Find the share of Ni replaced by Pt at which Ni (fcc) has a net spin moment per atom of 0.65 μB, within 0.02 μB. The runs use LDA in Quantum ESPRESSO. Before these calculations, the crystal structures were relaxed with PBE. Runs are possible only at 0, 25, 50 and 75 %.

The first run, at 75 %, gives 0.25 μB. An end setting was used first and its value is too low. Only one side is left to search, and 25 % comes next, with 0.60 μB. The last step went the right way but not far enough, so the next run is at 0 %, further on. It gives 0.64 μB. The result meets the target 0.65 μB within the tolerance, so no further run is needed.